### Finding the pressure that gives InBSbN (Cm) a target Fermi velocity

At which pressure does the Fermi velocity of InBSbN (Cm) come to 6.85 ×10⁵ m/s, within 0.02 ×10⁵ m/s? To answer this, PBE+D3(BJ) calculations are run in VASP at several settings. The set of settings for which runs can be carried out is fixed to 0, 0.5, 1 and 1.5 GPa.

The starting point is 0 GPa, and the result there is 6.55 ×10⁵ m/s.

The first run used the setting at one end of the available range, and its result was too low. Only settings on one side of it remain, so the next run uses 1 GPa, which gives 6.85 ×10⁵ m/s. This result is within the tolerance, so the search ends here.